**Identifying a crystal with a specified density of states near the Fermi level among crystals of space group P-4m2**

Among 14 crystals of space group P-4m2, we searched for one with a density of states near the Fermi level of 1.11 states/eV per atom to within 0.02 states/eV per atom. Each candidate was calculated in turn with LDA (VWN) as implemented in FLEUR MaX-R8.1. Before these calculations, the structures were relaxed with PBEsol, which is a different method. The table below gives the known mean atomic mass for each candidate.

| candidate | mean atomic mass (u) |
|---|---|
| MnCo2Ni4Pd | 64.2 |
| Ni2BiBr | 101.6 |
| Ge2SnPb | 117.8 |
| Y2FeRuSi2 | 65.1 |
| Lu2FeRuSi2 | 93.8 |
| ScZrNi3Ru3 | 76.9 |
| Fe2Ni3Pt3 | 109.1 |
| FeCo2Ni4Pd | 64.4 |
| MnFeCo2Ni4 | 57.9 |
| Mn2Au3Ir3 | 159.7 |
| Mn2Au3Rh3 | 126.2 |
| La2FeRuSi2 | 81.8 |
| Mn2Co3Au3 | 109.7 |
| FeCo2Ni4Pt | 75.4 |

In earlier results for crystals of space group P-4m2, crystals whose mean atomic mass is higher mostly have a lower density of states near the Fermi level. We rely on this trend when selecting candidates.

1. The first candidate was Ge2SnPb, with a density of states near the Fermi level of 0.12 states/eV per atom.
2. With the result below the target, we turned to MnFeCo2Ni4, whose mean atomic mass of 57.9 u is lower. It yielded 1.12 states/eV per atom.

It is therefore the crystal that was looked for. The search required two runs.